For Ga2InP3 (Cmc2_1), the strain along [100] under uniaxial stress that gives a volume per atom of 22.45 Å³, within 0.02 Å³, is sought here with PBE in VASP 6.6.1. Calculations can be carried out only at the following settings: -1, 0, +1 and +2 %.

Starting at 0 %, the result is 22.58 Å³. Because stretching a crystal usually gives it more volume, a value that is too high indicates which side to search next. The choice is -1 %, giving 22.45 Å³. That result lies within the tolerance, so the search stops here after two runs.